For 9 crystals that contain sulfur, the minimum direct gap is computed one by one with LDA using Quantum ESPRESSO, until a value of 1.044 eV within 0.050 eV is found. The geometries used here had been relaxed with PBEsol. For each candidate, the mean atomic mass is available in advance, as shown below.

```
candidate	structure	mean atomic mass (u)
CdS	zinc blende	72.23
Mg2CrSO8	Amm2	21.72
Ba3SeS2	P-6m2	92.51
ZnCd3S4	P-43m	66.36
ZnPb5SeS5	P2	111.72
Pt4Se3S5	Cm	98.13
ZnAg2SiS4	I-4	54.68
Cd2SeS	P3m1	83.96
LiNbSO2	Cc	32.78
```

The choice is guided by earlier results for crystals that contain sulfur, in which the minimum direct gap is mostly smaller where the mean atomic mass is higher. For Cd2SeS, the first candidate, a minimum direct gap of 0.484 eV is calculated. Too low a value calls for a lower mean atomic mass, and ZnAg2SiS4, with 54.68 u, is calculated next, yielding 1.563 eV. A straight line through the last two results puts the target at a mean atomic mass of about 68.76 u. Of the candidates left, ZnCd3S4 comes nearest, at 66.36 u. It gives 1.041 eV. The target, 1.044 eV, is met by this crystal, which is therefore the one sought.